**Locating the strain along [0001] under uniaxial stress at which In2SbAs (P3m1) attains a required transverse strain**

We sought the strain along [0001] under uniaxial stress at which the transverse strain of In2SbAs (P3m1) reaches -0.594 %, within 0.060 %, using PBE calculations in GPAW. Runs are available at -3, -1.5, +1.5 and +3 % and at no other settings.

The initial setting of -1.5 % results in 0.330 %. The current value is too high. As a crystal that is stretched in one direction usually shrinks across it, the appropriate next setting is +3 %, and this yields -0.582 %. As this falls within the tolerance, the search stops, having taken two runs in total.